### Biaxial strain in the (0001) plane as a control parameter for the minimum direct gap of MgI2 (CdI2 type)

For MgI2 (CdI2 type), the biaxial strain in the (0001) plane is sought at which the minimum direct gap comes to 3.84 eV, with a tolerance of 0.01 eV. The runs are PBE calculations performed in FLEUR. All values refer to crystal structures that had been relaxed with PBE+D3(BJ) in an earlier step. The available runs are restricted to -2, -1, 0, +1 and +2 %, and no intermediate settings can be computed.

The first run, at 0 %, gives 3.77 eV.

The first result lies below the target, but the direction in which to proceed cannot be inferred from one run. At +2 %, the value is 3.47 eV.

The value moved away from the target. Reversing direction, the run at -2 % gives 3.86 eV.

As the runs at -2 % and 0 % lie on either side of the target, the setting -1 % between them is tried next and gives 3.84 eV.

The result is within the tolerance, so the search is complete after four runs.